Which pressure gives HC2 (P2_1/c) a lattice parameter a of 9.45 Å, within 0.03 Å? Runs with r2SCAN+D3(BJ) in the unnamed code settle it. The available settings are 0, 2, 4 and 6 GPa, and no others can be run.

The first run, at 0 GPa, gives 9.90 Å.
The current value is too high. It is known that pressure usually shortens the lattice parameters. This points to 2 GPa, and the run there gives 9.62 Å.
A linear estimate from the last two runs puts the target near 3.2 GPa. The closest setting, 4 GPa, gives 9.47 Å.
This is within the tolerance of the target, so the search ends.